The pressure giving AlNi (CsCl type) a product of resistivity and mean free path of 7.15 ×10⁻¹⁶ Ω m² (within 0.01 ×10⁻¹⁶ Ω m²) is sought. Each run uses PBEsol in VASP. Runs are available only at 0, 2, 4 and 8 GPa.

Start at 0 GPa. Result: 7.25 ×10⁻¹⁶ Ω m².

Result of the first run is above the target. That run already sat at the limit of the range, so the search can only move one way. 2 GPa gives 7.20 ×10⁻¹⁶ Ω m².

A line through the last two results gives about 4.0 GPa. Nearest setting is 4 GPa, result 7.15 ×10⁻¹⁶ Ω m².

At 4 GPa: 7.15 ×10⁻¹⁶ Ω m². Meets 7.15 ×10⁻¹⁶ Ω m². Search closed after three runs.

All runs described above, in the order they were made:

```
pressure (GPa)  resistivity × mean free path (×10⁻¹⁶ Ω m²)
0                                                     7.25
2                                                     7.20
4                                                     7.15
```